The elastic constant C33 of 14 crystals that contain copper is calculated one by one with r2SCAN (VASP) until one reaches 562 GPa within 20 GPa. Mean nearest-neighbour distance for each candidate, from earlier calculations:

| candidate | structure | mean nearest-neighbour distance (Å) |
|---|---|---|
| AlCuSe2 | I-42d | 2.41 |
| SrCuO2 | P4/mmm | 2.12 |
| CaCu2S2 | I4/mmm | 2.52 |
| AlCuHg2Se4 | I-4 | 2.48 |
| Sc2CuAgO4 | P-6m2 | 1.99 |
| CuAgBi2O4 | P-6m2 | 2.05 |
| CuSbN2 | I-42d | 2.04 |
| Cu2HgSiSe4 | I-42m | 2.38 |
| CuInS2 | P-4m2 | 2.36 |
| Al3CuAs2Se2 | P-4m2 | 2.43 |
| AlGaCu2O4 | P-3m1 | 1.88 |
| Ga2CuAgO4 | P-6m2 | 1.96 |
| CuO | wurtzite | 1.91 |
| CuAsN2 | I-42d | 1.88 |

Previous results for crystals that contain copper: larger mean nearest-neighbour distance, mostly lower elastic constant C33. Used to order the candidates.

Began with CaCu2S2, which gives 155 GPa. To bring the result up, AlGaCu2O4 is calculated next, with a smaller mean nearest-neighbour distance of 1.88 Å. It gives 558 GPa. Accepted as the crystal looked for. Total: two runs.